# Finding the biaxial strain in the (110) plane that gives SiGe2 (I-4m2) a chosen strain normal to the plane

Question: at which biaxial strain in the (110) plane does the strain normal to the plane of SiGe2 (I-4m2) reach -0.69 %, within 0.10 %? Calculations with rev-vdW-DF2 in CP2K answer it. The accessible settings are limited to -2, -1, +1 and +2 %.

A first run at +2 % yields -1.40 %. -1 % is chosen next, because the value is too low and a crystal that is stretched in a plane usually gets thinner across it. It gives 0.69 %. Drawing a straight line through the last two results puts the target near +1.0 %. The run at +1 %, the nearest setting, gives -0.70 %. That is within the tolerance. The search stops here, after three runs.

In order, the runs were as follows.

| strain (%) | normal strain (%) |
|---|---|
| 2 | -1.40 |
| -1 | 0.69 |
| 1 | -0.70 |